Screening the elastic constant C12 of crystals of space group P-3m1 that contain selenium

Among 11 crystals of space group P-3m1 that contain selenium, we seek one whose elastic constant C12 is 20.9 GPa within 2.0 GPa, calculating candidates one by one with PET-OMAD-S in UPET. Earlier calculations provide the formation energy of all candidates, as summarized below.

```
candidate   formation energy (eV/atom)
GeSn2Te2Se                       -0.28
CdPb2SeS2                        -0.53
Mg2PbSe2S                        -1.04
Ca2MgSe3                         -1.78
Cd6SeS5                          -0.53
RbAu3Se2                         -0.36
Ba2ZrTiSe6                       -1.57
GePb2Se3                         -0.42
CsAu3Se2                         -0.39
ZnSn2Se3                         -0.42
Zn2PbSe2S                        -0.45
```

Earlier results for crystals of space group P-3m1 that contain selenium show that those with a higher formation energy mostly have a lower elastic constant C12, and this guides the choice of candidates. Cd6SeS5 comes first and gives 51.8 GPa. Since the result exceeds the target, the next choice is GeSn2Te2Se, whose formation energy of -0.28 eV/atom is higher. It yields 21.3 GPa. The search therefore ends here, with this crystal as the one sought.